The thickness of a film with (001) faces that brings the band gap of KCl (rock salt) to 7.032 eV ± 0.005 eV is sought, using PBE0@PBE in GPAW 26.7.0. All structures had been relaxed with PBEsol before these calculations. Permitted settings for the runs are 6.2, 9.4, 12.5 and 15.6 Å. Intermediate values are not available.

A first calculation at 6.2 Å yields 6.950 eV. The opening run at the end of the available range fell short of the target. With one side excluded, 9.4 Å is tried next. It gives 6.987 eV. The step moved toward the target but fell short, so 15.6 Å is next: 7.051 eV. Next is 12.5 Å, between 9.4 Å and 15.6 Å, which bracket the target. It gives 7.029 eV. That meets the target within the tolerance. The search stops here after four runs.